Goal: find the biaxial strain in the (100) plane at which the density of NbAs (I4_1md) reaches 8.034 g/cm³, within 0.020 g/cm³. Calculations with PBEsol in the unnamed plane-wave code are used to answer this. Available settings for the runs: -2.4, -1.2, 0, +1.2 and +2.4 %, and no others.

A first run is made at 0 % and gives 8.127 g/cm³. Current result is too high, and stretching a crystal usually lowers its density. That points to +1.2 %, which comes out at 8.030 g/cm³. This meets the tolerance. Search finished.